For GaAlN2 (P-4m2), we search for the biaxial strain in the (001) plane that yields a band gap of 4.244 eV within 0.007 eV, running G0W0@PBE calculations in VASP 6.6.1. We take the geometries from an earlier relaxation with PBEsol. Only the settings -1, -0.5, 0, +0.5 and +1 % enter the calculations, so the answer must come from among them.

We begin at 0 % and obtain 4.298 eV. This is too high, and a single run does not show which way to go, so a second run follows at +0.5 %. It gives 4.275 eV. The two most recent runs define a straight line that meets the target at about +1.17 %. The run at +1 %, the nearest available setting, gives 4.246 eV. With this result inside the tolerance, the search concludes.